The question: at which biaxial strain in the (001) plane does the mean nearest-neighbour distance of TbNi4Si (Cmmm) reach 2.4400 Å, within 0.0009 Å? Calculations with PET-OMat-S in UPET answer it. Runs are available only at -1, -0.5, 0, +0.5 and +1 %.

At 0 %, the first run yields 2.4441 Å. So far the value is too high. We know that stretching a crystal usually moves its atoms apart. The search therefore moves to -1 %. The result is 2.4350 Å. A linear estimate from the last two runs points to about -0.45 %. The closest setting we can use is -0.5 %. The result there is 2.4396 Å. The result is close enough to 2.4400 Å. The search is complete after three runs.